**Film height of Bi2Te3 (single layer) as a function of biaxial strain in its plane**

Task: find the biaxial strain in its plane at which Bi2Te3 (single layer) has a film height of 7.35 Å, give or take 0.01 Å. Each run uses PBEsol in VASP. The available settings are -1, 0, +1 and +2 %. No others can be run.

To begin, we take +1 %. This yields 7.42 Å. The value is above the target. To find out which way to move, we add a run at 0 %. This gives 7.51 Å. A straight line through the last two runs reaches the target at about +1.8 %. The nearest setting available is +2 %. It gives 7.34 Å. The result falls within the tolerance. No further runs are needed.